The task is to find, among 12 crystals that contain lanthanum, a crystal whose shear modulus is 14.51 GPa to within 1.00 GPa. The shear modulus is computed with PET-OMAD-S in UPET 0.3.1, one crystal after another. Previous calculations have already given the mean nearest-neighbour distance of all candidates, summarised below.

| candidate | structure | mean nearest-neighbour distance (Å) |
|---|---|---|
| RbLaAsCl | R3m | 3.067 |
| La4SbP3 | Pm-3m | 3.065 |
| La4PN3 | Pm-3m | 2.749 |
| La3PbS4 | Pm-3m | 2.918 |
| La2CdPb | Amm2 | 3.165 |
| LaSiGe | P6_3/mmc | 2.711 |
| LaLuV2O8 | I-4m2 | 1.821 |
| LaPb3Te4 | Pm-3m | 3.232 |
| LaPt2 | cubic Laves | 2.908 |
| LaHfPt2 | Amm2 | 2.833 |
| LaLu4Sc3S12 | Pm | 2.585 |
| La2Sc2SiSn | I4mm | 2.999 |

Earlier results for crystals that contain lanthanum show that those with a larger mean nearest-neighbour distance mostly have a lower shear modulus. We use this to decide which candidate to try next.

1. We start with LaSiGe and obtain 30.26 GPa.
2. The value exceeds the target, so La2CdPb, with a larger mean nearest-neighbour distance of 3.165 Å, comes next and gives 18.43 GPa.
3. The value exceeds the target. Next is LaPb3Te4, with a larger mean nearest-neighbour distance, namely 3.232 Å. The calculation gives 14.27 GPa.

This crystal matches the target of 14.51 GPa, and the search ends after three runs.